The question is which biaxial strain in the (11-20) plane gives YAgO2 (P6_3/mmc) a minimum optical phonon frequency of 27 cm⁻¹, allowing a deviation of 1 cm⁻¹. I answer it with VASP, at the PBEsol level. Only the settings -1.5, -1, -0.5 and 0 % are open to calculation.

The run at 0 % comes first and gives 30 cm⁻¹. I began at an extreme setting, and the value came out too high. That leaves the settings on a single side, and of these I take −1 % next. The result is 23 cm⁻¹.

From the last two runs, a straight line points to about −0.43 %. At −0.5 %, the nearest available setting, the result is 27 cm⁻¹. The result falls inside the tolerance, and I stop the search at this point.

Below, in order of execution, are all the runs covered in this entry.

| strain (%) | min. optical phonon at Γ (cm⁻¹) |
|---|---|
| 0 | 30 |
| −1 | 23 |
| −0.5 | 27 |